The task was to set the share of Al replaced by Ga so that ScAl2 (cubic Laves) had a density of states near the Fermi level of 0.543 states/eV per atom, within 0.004 states/eV per atom. Calculations with LDA in CP2K answered it. The crystal structures had been relaxed with PBEsol before these calculations. The answer had to come from runs at 0, 25, 50, 75 and 100 %. Those were the only settings allowed.

We started at 75 %. The result was 0.483 states/eV per atom. The result fell short. We needed a second point, so we ran at 100 %. The value was 0.458 states/eV per atom. From the last two runs, a straight line gave about 15 %. We took 25 %, the closest available. It gave 0.526 states/eV per atom. We drew a straight line through the last two results. It hit the target near 6 %. We ran the closest setting, 0 %, and got 0.544 states/eV per atom. That fell within the tolerance. No further run was needed.

Here is the full record of runs, from first to last.

| share replaced (%) | DOS within 0.4 eV of the Fermi level (states/eV per atom) |
|---|---|
| 75 | 0.483 |
| 100 | 0.458 |
| 25 | 0.526 |
| 0 | 0.544 |